The search covers 13 crystals of space group P312, looking for an effective hole mass of 3.56 mₑ within 0.10 mₑ. I calculated the effective hole mass for one candidate at a time, with r2SCAN in VASP. The table below lists the band gap for each candidate, as known from earlier calculations.

<table>
<tr><th>candidate</th><th>band gap (eV)</th></tr>
<tr><td>PbSbAsO6</td><td>2.65</td></tr>
<tr><td>SrGeTeS6</td><td>0.42</td></tr>
<tr><td>CaSbAsO6</td><td>3.84</td></tr>
<tr><td>SiGeO4</td><td>5.00</td></tr>
<tr><td>HfCdMoO6</td><td>2.49</td></tr>
<tr><td>NbPbAsO6</td><td>1.56</td></tr>
<tr><td>GeSnO4</td><td>3.13</td></tr>
<tr><td>TaPbAsO6</td><td>1.97</td></tr>
<tr><td>HgSbAsO6</td><td>1.14</td></tr>
<tr><td>SrHf2Si6PbO18</td><td>4.57</td></tr>
<tr><td>MoSnPbO6</td><td>1.08</td></tr>
<tr><td>CaHfMoO6</td><td>2.98</td></tr>
<tr><td>GaBiTeO6</td><td>2.83</td></tr>
</table>

A helpful pattern from earlier work on crystals of space group P312 is that those with a larger band gap mostly have a larger effective hole mass. We can use that to decide which candidate to try. Starting with GeSnO4, the calculated effective hole mass is 3.25 mₑ. Too low, so the next choice is a crystal whose band gap is larger. That is CaSbAsO6, at 3.84 eV, and it comes out at 3.57 mₑ. This is close enough to the target of 3.56 mₑ, so the search ends here, after two runs.